### Finding the biaxial strain in the (001) plane at which AlGa2SbAs2 (Cm) reaches the wanted in-plane stress

The question here is at which biaxial strain in the (001) plane the in-plane stress of AlGa2SbAs2 (Cm) reaches -1.3 GPa, within 0.3 GPa. I answered it with LDA calculations in CP2K 2026.2. I should say that runs are possible at -2, -1, +1 and +2 % and at nothing in between.

The first run was at +2 %, with a result of 2.4 GPa.
The value so far is too high. Since more stretching needs more tensile stress, the next setting belongs on the side that corrects this, so I tried +1 %, which gives 1.2 GPa.
The linear estimate from the two latest runs is about -1.1 %. At -1 %, the nearest setting available, the result was -1.3 GPa.
That meets the target within the tolerance, so there was no need to go further. In all, the search used three runs.

The table below lists every run from the steps above, in the order they were done.

| strain (%) | in-plane stress (GPa) |
|---|---|
| 2 | 2.4 |
| 1 | 1.2 |
| -1 | -1.3 |